**Searching over biaxial strain in its plane for a target electron affinity in WTe2 (single layer)**

Our question: at what biaxial strain in its plane does the electron affinity of WTe2 (single layer) reach 3.610 eV, within 0.020 eV? We answer it with PBE calculations in GPAW. Runs are possible at -0.8, 0, +0.8 and +1.6 %, and at no other setting.

We begin with a run at +1.6 %. It returns 3.842 eV.

We started at the extreme setting. The value was too high. So we can only move in one direction, and 0 % comes next. It gives 3.615 eV.

This is close enough to the target of 3.610 eV. We stop here.